Finding the share of Sn replaced by Ca that gives SnSe (rock salt) a wanted density

Question: at what share of Sn replaced by Ca is the density of SnSe (rock salt) equal to 5.497 g/cm³, within 0.100 g/cm³? Method: HSE06 calculations with VASP 6.6.1. The choice is limited to 0, 25, 50, 75 and 100 %, the only settings at which runs can be made.

A first run at 50 % gives 4.906 g/cm³. We are too low, and a single run says nothing about the direction. So we also run at 25 %, which gives 5.479 g/cm³. That is close enough to 5.497 g/cm³, so we stop.